The search covers 11 crystals of space group P-3m1 that contain nitrogen, with the goal of a density of 6.035 g/cm³ within 0.200 g/cm³. One candidate at a time is calculated with PBE, run in VASP 6.6.1.

The mean atomic mass is already known for each candidate and is listed in the following table.

| candidate | mean atomic mass (u) |
|---|---|
| Ru2Si2N | 54.5 |
| Hf2AlN3 | 71.0 |
| SrPb2N2 | 106.0 |
| Zn2GeN2 | 46.3 |
| MnFe2N2 | 38.9 |
| YNbN2 | 52.5 |
| Hf2TiN3 | 74.5 |
| Ca2CdN2 | 44.1 |
| Nb5N | 79.8 |
| ZrTi2N3 | 38.2 |
| Zn2Si3N | 38.2 |

Among crystals of space group P-3m1 that contain nitrogen, a higher mean atomic mass has mostly gone together with a higher density in earlier results, and the search uses this as a guide. We begin with Ca2CdN2, for which the calculation gives 4.366 g/cm³. Since the last result is too low, Ru2Si2N is chosen next for its higher mean atomic mass of 54.5 u. The calculation gives 7.892 g/cm³. A straight line through the last two results puts the target at a mean atomic mass of about 49.0 u. Of the candidates left, Zn2GeN2 (46.3 u) comes nearest, and it gave 6.070 g/cm³. This is the crystal the search was looking for, so no further candidates need to be checked.